# Data on GaCuO2 (R-3m): share of Ga replaced by Sc and the resulting maximum zone-centre vibration frequency

The question is which share of Ga replaced by Sc gives GaCuO2 (R-3m) a maximum zone-centre vibration frequency of 691.5 cm⁻¹, within 2.0 cm⁻¹. It is answered by calculations with PET-OMAD-S, carried out in UPET 0.3.1. Calculations are available only at the following settings: 0, 33.3, 66.7 and 100 %.

At 66.7 %, the first run yields 688.1 cm⁻¹.
That falls short of the target, but one point alone does not indicate which way to go. A second run at 0 % gives 696.3 cm⁻¹.
A straight line through the last two runs reaches the target at about 39 %. The nearest available setting is 33.3 %, which gives 688.4 cm⁻¹.
No setting meets the tolerance. The neighbouring settings 0 % and 33.3 % give results on either side of the target of 691.5 cm⁻¹, but neither is close enough. The nearer is 33.3 %, at 688.4 cm⁻¹, and linear interpolation between the two places the target at about 20 %.